Using the unnamed code with PBEsol, the search determines the biaxial strain in the (0001) plane at which the density of LiNbO3 (R-3) equals 4.348 g/cm³, within a tolerance of 0.020 g/cm³. Runs are possible only at the following settings: -2.4, -1.2, 0, +1.2 and +2.4 %.

At 0 %, the starting point, the result is 4.445 g/cm³. It is known that stretching a crystal usually lowers its density. With the value so far too high, the workflow continues on the side this indicates and calculates +2.4 %, which yields 4.266 g/cm³. Following a straight line through the previous two runs, the target should lie near +1.3 %. The nearest setting that can be used is +1.2 %, and it yields 4.355 g/cm³. The value is close enough to the target, and the workflow ends the search at this point.